At which strain along [0001] under uniaxial stress does the mean nearest-neighbour distance of TaVC2 (P-6m2) come to 2.108 Å, within 0.001 Å? I answered this with LDA calculations in VASP. The available settings are -1, 0, +1 and +2 %. No runs are possible between or beyond these values.

I began with a run at 0 % and got 2.105 Å. At this point the result was too low. It is known that stretching a crystal usually moves its atoms apart, and that told me which side to search on. The next setting was +1 %, with a result of 2.108 Å. Since this lies within the tolerance, no further runs were needed. The search took two runs in total.